Aim: find the pressure at which GeSn (zinc blende) has a lattice parameter a of 6.027 Å (tolerance 0.009 Å). Method: PBE, run in the unnamed plane-wave code. Only 0, 1.5, 3, 4.5 and 6 GPa can be run, and nothing else is available.

First run at 6 GPa: 6.006 Å. 3 GPa next, because the value is too low and pressure usually shortens the lattice parameters. Result: 6.098 Å. Since 3 GPa and 6 GPa bracket the target, tried 4.5 GPa, which lies between them. It gives 6.049 Å. The target of 6.027 Å lies between the results of the neighbouring settings 4.5 GPa and 6 GPa. Both fall outside tolerance, so the search stops here. 6 GPa is the nearer, at 6.006 Å. A straight line between them meets the target at roughly 5.3 GPa.